Calculations with PET-MAD-S 1.6, run in UPET 0.3.1, were used to find the pressure that brings the lattice parameter b of AlBSbN (Pmm2) to 3.7440 Å, allowing a deviation of 0.0040 Å. Calculations for this entry are available only at 0, 3, 6, 9 and 12 GPa.

The first run, at 9 GPa, gives 3.7037 Å. The value so far is too low, and since pressure usually shortens the lattice parameters, the next setting to try is 6 GPa, which gives 3.7152 Å.

Taking a straight line through the previous two runs, the target falls at about -1.5 GPa, and the closest setting that can be used, 0 GPa, produces 3.7853 Å. A linear estimate from the last two results puts the target near 3.5 GPa, so the next run is at 3 GPa, the closest setting available, and gives 3.7420 Å. The value is close enough to the target of 3.7440 Å, which ends the search after four runs.